**Setting the pressure to match a wanted lattice parameter a for HfSnSe4 (P-3m1)**

The question here is at which pressure the lattice parameter a of HfSnSe4 (P-3m1) reaches 3.7300 Å, within 0.0050 Å. We answer it with PBE+D3(BJ) calculations in GPAW. The set of settings that can be run is fixed to 0, 1.5, 3 and 6 GPa.

The first run, at 3 GPa, gives 3.7194 Å. The current result is too low. It is known that pressure usually shortens the lattice parameters, so the search continues with 0 GPa. This gives 3.7721 Å. With the target bracketed by 0 GPa and 3 GPa, we pick 1.5 GPa from the range between them and obtain 3.7441 Å. The search ends without a match. The target 3.7300 Å lies between the results for 1.5 GPa and 3 GPa, which are neighbouring settings, but neither result is within the tolerance. The closest is 3 GPa, with 3.7194 Å. A straight line between the two results reaches the target at about 2.4 GPa.